From a set of 11 selenium vacancies, a crystal with a defect formation energy of 2.43 eV is sought, with a tolerance of 0.05 eV. The defect formation energy is computed for one candidate at a time using PBE+D3(BJ) in VASP 6.6.1. For all candidates, the maximum shift of a host atom has already been calculated. The values are collected below.

| candidate | crystal structure | defect | max. shift of a host atom (Å) |
|---|---|---|---|
| HfTaSe4 | P-6m2 | Se vacancy (next to 3 Ta), cell of 23 atoms | 0.60 |
| ZrHf4TeSe9 | P3m1 | Se vacancy (site 5 of 9), cell of 44 atoms | 0.32 |
| Ga4TeSeS2 | R3m | Se vacancy, cell of 31 atoms | 0.19 |
| Hf4TeSe6S | Pm | Se vacancy (site 2 of 6), cell of 23 atoms | 0.10 |
| HfTi4Se10 | P-3m1 | Se vacancy (site 2 of 5), cell of 44 atoms | 0.33 |
| TaWSe4 | P-6m2 | Se vacancy (next to 3 Ta), cell of 23 atoms | 0.14 |
| Hf2TiSe6 | P-3m1 | Se vacancy (site 1 of 3), cell of 35 atoms | 0.02 |
| TaWSe3S | P3m1 | Se vacancy (site 1 of 3), cell of 23 atoms | 0.13 |
| W4TeSe7 | Pm | Se vacancy (site 7 of 7), cell of 23 atoms | 0.14 |
| NbWTeSe3 | P3m1 | Se vacancy (site 2 of 3), cell of 23 atoms | 0.20 |
| WMoTeSe3 | P3m1 | Se vacancy (site 2 of 6), cell of 35 atoms | 0.16 |

Among selenium vacancies, a larger maximum shift of a host atom has mostly been found together with a lower defect formation energy in earlier results, and the search is directed accordingly. The first candidate is the Se vacancy in WMoTeSe3, whose defect formation energy comes out as 3.17 eV. This is too high, so a crystal with a larger maximum shift of a host atom is chosen next: the Se vacancy in HfTi4Se10, with a maximum shift of a host atom of 0.33 Å. It gives 2.40 eV. This is the crystal that was sought, and the search concludes here.